**Finding the biaxial strain in the (0001) plane that gives Zn3In2S6 (P3m1) a chosen maximum zone-centre phonon frequency without LO shift**

We look for the biaxial strain in the (0001) plane at which Zn3In2S6 (P3m1) has a maximum zone-centre phonon frequency without LO shift of 374.57 cm⁻¹, within 1.00 cm⁻¹, using PBE+D3(BJ) in the unnamed code. The set of possible settings is limited to 0, +1.2, +2.4 and +3.6 %.

The search begins with a run at 0 %, which gives 385.63 cm⁻¹. An extreme setting was used first, and the result was too high. The remaining candidates all lie on one side of it. Next is +1.2 %, with a result of 381.51 cm⁻¹. A straight line through the two latest results hits the target at about +3.2 %. The closest setting is +3.6 %, with a result of 371.94 cm⁻¹. From the last two runs, a linear estimate places the target at about +2.9 %. At +2.4 %, the nearest available setting, we obtain 377.05 cm⁻¹. The search stops without a setting that hits 374.57 cm⁻¹ within the tolerance. The results for the neighbouring settings +2.4 % and +3.6 % bracket the target, and +2.4 % is the closer of the two, at 377.05 cm⁻¹. A linear estimate places the target at roughly +3.0 %.